Finding the strain along [010] under uniaxial stress that sets the mean nearest-neighbour distance of Si (Cmcm)

Question: at which strain along [010] under uniaxial stress does the mean nearest-neighbour distance of Si (Cmcm) reach 2.346 Å, within 0.001 Å? We answer this with Tersoff calculations in LAMMPS 22 Jul 2025. Runs are only possible at -3.6, -2.4, -1.2 and 0 %.

At 0 %, the first calculation gives 2.352 Å.

The search stands at a value that is too high. It is known that stretching a crystal usually moves its atoms apart. Following that, the next setting is -2.4 %. It gives 2.338 Å.

A straight line through the last two runs reaches the target at about -1.0 %. The nearest available setting is -1.2 %, which gives 2.346 Å.

The result falls within the tolerance. The search is done, with three runs in total.

Below is a record of each run. The first row is the first run made.

| strain (%) | mean nearest-neighbour distance (Å) |
|---|---|
| 0 | 2.352 |
| -2.4 | 2.338 |
| -1.2 | 2.346 |